Out of 10 crystals that contain tellurium, we want the one with an effective electron mass of 0.499 mₑ, within 0.020 mₑ. Candidates are calculated in turn with PBEsol, using CP2K. We already have the band gap for all candidates from earlier calculations. Here they are.

| candidate | structure | band gap (eV) |
|---|---|---|
| KNaTe | P4/nmm | 1.9 |
| NaLiGeTeO6 | R3 | 2.6 |
| Zn5TeSe4 | I-4m2 | 0.8 |
| Rb3NbTe4 | I-42m | 1.4 |
| Cs2TeBr6 | Fm-3m | 1.8 |
| Cd2Pb2TeSe2S | Pc | 0.3 |
| MgTe | zinc blende | 1.7 |
| ZnCd3TeSe2S | Cm | 0.4 |
| ZnCd3Te2SeS | Pm | 0.4 |
| Ge4SnTe2S3 | R3m | 0.3 |

In earlier results for crystals that contain tellurium, the effective electron mass was mostly larger where the band gap was larger. This tells us which candidate to try next. The first candidate is ZnCd3Te2SeS, and its effective electron mass comes out as 0.053 mₑ. Too low. We move to a larger band gap and take MgTe, with 1.7 eV, which gives 0.119 mₑ. The result falls short, so we pick NaLiGeTeO6, whose band gap is larger at 2.6 eV. We get 0.486 mₑ. So this crystal is the one we were looking for.